Calculations with HSE06@PBE in GPAW locate the thickness of a film with (10-10) faces that brings the minimum direct gap of AlN (wurtzite) to 4.170 eV, within 0.010 eV. Before these calculations, the structures were relaxed with r2SCAN. Values exist only at 8.1, 10.8, 13.5 and 16.2 Å, with no intermediate settings.

Run one, at 13.5 Å, gives 4.129 eV. This is too low, and the direction is not yet known, so a second run is made at 8.1 Å, giving 3.923 eV. That step moved away from the target, so the search turns to 16.2 Å, with 4.172 eV. As this lies within the tolerance, no further runs are needed. The search took three runs.